Finding the share of Sn replaced by Pb at which SiGe2Sn (Cm) has the desired mean nearest-neighbour distance

Calculations with PET-OMAD-S, run in UPET, are used to find the share of Sn replaced by Pb that gives SiGe2Sn (Cm) a mean nearest-neighbour distance of 2.476 Å within 0.002 Å. Runs can be carried out at the following settings only: 0, 33.3, 66.7 and 100 %.

The first run, at 100 %, gives 2.506 Å. The first value, obtained at the extreme setting, exceeds the target. Only one side is left open, and the next run, with 66.7 %, gives 2.492 Å. A linear estimate through the two latest runs gives about 29 %. The run at the nearest setting, 33.3 %, yields 2.484 Å. The last step did not go far enough. Continuing to 0 % gives 2.475 Å. The result lies within the tolerance of the target value, so the search is complete after four runs. An interpolation between the runs places the exact target of 2.476 Å at about 3.7 %.